To find which of 15 crystals of space group Pc has a formation energy of -1.611 eV/atom within 0.100 eV/atom, we run r2SCAN calculations in VASP, one candidate at a time.

The table below summarizes what earlier calculations give for the volume per atom of each candidate.

| candidate | volume per atom (Å³) |
|---|---|
| Cd2Pb2TeSe2S | 27.35 |
| Ag4TeSe | 21.81 |
| Zn2SiGeAs4 | 22.03 |
| HfWO4 | 10.92 |
| Na2AlGaTe4 | 33.83 |
| HfTiS4 | 19.06 |
| HfVO4 | 10.52 |
| Cd3HgSe4 | 29.13 |
| ZnCd3Se4 | 27.25 |
| TaNbAsP | 16.65 |
| ZnAg2SiO4 | 13.01 |
| TaNbW2Si6Ge2 | 14.37 |
| TiWO4 | 10.09 |
| Cu3PS4 | 17.84 |
| ZrSnS4 | 21.26 |

Looking at earlier results for crystals of space group Pc, a larger volume per atom usually comes with a higher formation energy. The search makes use of this.

We begin with Na2AlGaTe4, whose formation energy comes out as -0.779 eV/atom. That is too high, so we turn to a crystal with a smaller volume per atom: ZnCd3Se4, whose volume per atom is 27.25 Å³. It gives -0.766 eV/atom. Against the rule of thumb, the result for ZnCd3Se4 moved away from the target, so the volume per atom is clearly not all that counts. The search continues. Since the result is above the target, the next candidate should have a smaller volume per atom. We pick ZrSnS4 (21.26 Å³), which gives -0.985 eV/atom. With the result above the target, we try Cu3PS4, whose volume per atom of 17.84 Å³ is smaller. Its result is -0.242 eV/atom. Contrary to expectation, Cu3PS4 takes us further from the target. The volume per atom is evidently not the whole story, and the search continues. Since the result is above the target, the next candidate should have a smaller volume per atom. We pick TiWO4 (10.09 Å³), which gives -2.565 eV/atom. A linear estimate from the last two results points to a volume per atom near 13.27 Å³. The nearest remaining candidate is ZnAg2SiO4, at 13.01 Å³, which yields -1.628 eV/atom. So this crystal is the one sought, found in six runs.